Matching a target effective electron mass within crystals of space group R3m

Problem: from 12 crystals of space group R3m, find a crystal with an effective electron mass of 0.453 mₑ (tolerance 0.020 mₑ). The effective electron mass is computed with PBE in the unnamed plane-wave code for one candidate at a time.

Values of band gap, known from earlier calculations, are as follows for each candidate.

```
candidate   band gap (eV)
Sn4Se7S             0.363
Si6GeC7             1.705
Si9Ge               0.552
ZnBe3Se3S           2.643
GaIn4P5             0.372
SrCaNCl             2.148
ZnPbSeS             1.151
Zn2In2CdO6          0.435
ZnCdTe2             0.623
Zn2Al2CdO6          0.754
ZnPbTeSe            0.944
MgAlInO4            2.478
```

Earlier results for crystals of space group R3m show that those with a larger band gap mostly have a larger effective electron mass. This guides the choice of candidates.

For Sn4Se7S, chosen first, the result is 0.349 mₑ.

The value is too low. Moving to a larger band gap, we calculate ZnPbTeSe, whose band gap is 0.944 eV, and obtain 0.454 mₑ.

This crystal is the one sought, and the search ends.